Calculations with LDA in CP2K are used to identify, among 13 crystals of space group Pm that contain phosphorus, a crystal with a band gap of 1.3 eV, within 0.1 eV. Candidates are taken one at a time.

Values of formation energy from earlier calculations are available for all candidates and are given below.

```
candidate    formation energy (eV/atom)
Ga6As4PN                         -0.307
Al3GaAs2P2                       -0.517
Al6Sb3As2P                       -0.336
Al4AsP3                          -0.309
GaB3Sb2AsP                        0.215
In6As4PN                         -0.134
BiSbAsPO8                        -1.693
Al6As4PN                         -0.584
Al4As3P                          -0.245
Al8As3P5                         -0.575
Al3GaSb2AsP                      -0.312
AlGaAsP                          -0.466
Sb2P2Te3Se3                       0.019
```

Among crystals of space group Pm that contain phosphorus, earlier calculations indicate that those with a higher formation energy generally have a smaller band gap, and the selection was made on this basis.

The first calculation, for Al3GaSb2AsP, yields a band gap of 0.8 eV. Since the result is too low, Al8As3P5 is chosen next for its lower formation energy of -0.575 eV/atom. Its calculated value is 1.6 eV. A linear estimate based on the two most recent results suggests a formation energy near -0.476 eV/atom. Calculated next is AlGaAsP, the nearest remaining at -0.466 eV/atom, giving 1.2 eV. As the result lies within the tolerance, the search ended with this crystal.